Sought here is a crystal among 8 crystals that contain hafnium with a density of 12.6 g/cm³, within 0.3 g/cm³. Values come from r2SCAN in VASP, one candidate at a time. Each candidate's mean atomic mass is known in advance and listed below.

| candidate | structure | mean atomic mass (u) |
|---|---|---|
| HfCuAgHgS4 | I-4 | 84.8 |
| ZrHf3O8 | P-42m | 62.9 |
| HfTa2WC4 | R3m | 96.5 |
| HfTiGe2O6 | P4/mmm | 46.8 |
| HfMo2N3 | P-3m1 | 68.7 |
| ZrHf5CN5 | Cm | 88.8 |
| HfWO5 | Pmn2_1 | 63.2 |
| Hf2SiSnO8 | Imm2 | 52.6 |

The choice is guided by earlier results for crystals that contain hafnium: where the mean atomic mass is higher, the density is mostly higher too.

With HfWO5 as the starting point, the result is 7.4 g/cm³.

With the value too low, HfTa2WC4 is tried next for its higher mean atomic mass of 96.5 u. Result: 14.3 g/cm³.

From the last two results, a straight line points to a mean atomic mass near 88.3 u. Running ZrHf5CN5, at 88.8 u, gives 12.6 g/cm³.

The search ends here, after three runs: this crystal meets the target, 12.6 g/cm³.